Biaxial strain in the (0001) plane needed for a chosen mean nearest-neighbour distance in GaBN2 (P3m1)

We look for the biaxial strain in the (0001) plane at which GaBN2 (P3m1) has a mean nearest-neighbour distance of 1.6616 Å. A deviation of up to 0.0010 Å is accepted. Each run is an SCAN calculation with GPAW. Runs can be done at -2, -1, 0, +1 and +2 % and nowhere else. Any answer has to come from one of these settings.

The first run, at −1 %, gives 1.6495 Å. So far the result is too low. From physics, stretching a crystal usually moves its atoms apart. The next setting is chosen on the side this points to. 0 % gives 1.6552 Å. A straight line through the last two runs reaches the target at about +1.1 %. The nearest available setting is +1 %, which gives 1.6612 Å. We have our setting. +1 % yields 1.6612 Å, within range of 1.6616 Å, after three runs.